Screening crystals of four elements for a specified band gap

Calculations with PBEsol in GPAW are used to find, among 17 crystals of four elements, one whose band gap equals 1.70 eV within 0.10 eV. One candidate is calculated at a time. All calculations start from structures previously relaxed with PBE.

The following table gives the known mean atomic mass for all candidates.

| candidate | structure | mean atomic mass (u) |
|---|---|---|
| Si6Ge3Sn2C | Cm | 53.0 |
| Sc3Ga2InN6 | C2 | 39.4 |
| YFeBi2O6 | R3 | 65.9 |
| HgPbSeS | R3m | 129.7 |
| In5Sb2As2P | Imm2 | 99.8 |
| ZrPbSeO2 | P4/mmm | 81.9 |
| ZnCd2Te2S | P3m1 | 96.2 |
| BaSrPb2O6 | P4/mmm | 73.5 |
| Hg8Te3SeS4 | P3m1 | 137.2 |
| AlInSb2N4 | P3m1 | 55.2 |
| Si2GeSnO8 | Pmmm | 31.3 |
| La2MgTiO6 | P2_1/c | 44.6 |
| Ru2Sb2TeS | P2_1 | 100.9 |
| Sr2ZrHfO6 | Pmna | 54.1 |
| BaZrAl2O6 | P4/mmm | 37.9 |
| CaSnB2O6 | R-3 | 27.6 |
| ScAl2Ga2N5 | P-1 | 30.8 |

In earlier results for crystals of four elements, the band gap was mostly smaller when the mean atomic mass was higher. This tendency is used to select among the candidates.

1. For Si6Ge3Sn2C, the first crystal calculated, the band gap is 0.00 eV.
2. Since the result is below target, CaSnB2O6 is chosen for its lower mean atomic mass of 27.6 u. It gives 3.62 eV.
3. The straight line through the two most recent results reaches the target at a mean atomic mass of about 41.1 u. Sc3Ga2InN6, whose mean atomic mass of 39.4 u is nearest, yields 1.63 eV.

This crystal is the one that was sought, and the search ends here.